Searching crystals of space group P3m1 for a wanted elastic constant C11

Problem: which of 12 crystals of space group P3m1 has an elastic constant C11 of 73 GPa, within 6 GPa? The elastic constant C11 is calculated with MACE-MPA-0 in MACE, one candidate at a time.

For each candidate, earlier calculations provide the volume per atom:

\begin{tabular}{lr}
\hline
candidate & volume per atom (Å³) \\
\hline
TiPdRuSi6 & 15.78 \\
GaCuPtAs & 16.96 \\
HfV2CN2 & 9.83 \\
HgSiN2 & 12.52 \\
In2PN & 20.61 \\
Si20Sn3C & 21.12 \\
Al2GaBN4 & 9.72 \\
CuPdSn2 & 20.09 \\
AlB2Sb2P & 18.63 \\
AlB2AsP2 & 15.15 \\
InAuPd2Sn & 20.05 \\
InAuSb2 & 32.86 \\
\hline
\end{tabular}

To choose the next candidate, use the trend seen earlier for crystals of space group P3m1: those with a larger volume per atom mostly have a lower elastic constant C11.

1. Candidate one, Al2GaBN4, has an elastic constant C11 of 231 GPa.
2. Too high. Next is InAuPd2Sn, chosen for its larger volume per atom of 20.05 Å³, and it gives 118 GPa.
3. To bring the value down, Si20Sn3C is taken next, since its volume per atom is larger (21.12 Å³). The result is 131 GPa.
4. With Si20Sn3C, the result moved away from the target, which the rule of thumb did not predict. Volume per atom is not everything, and the search continues. Since the value is too high, the search moves to a larger volume per atom. The choice is InAuSb2 (32.86 Å³), which gives 69 GPa.

Since this result meets the target within the tolerance, this crystal is the answer.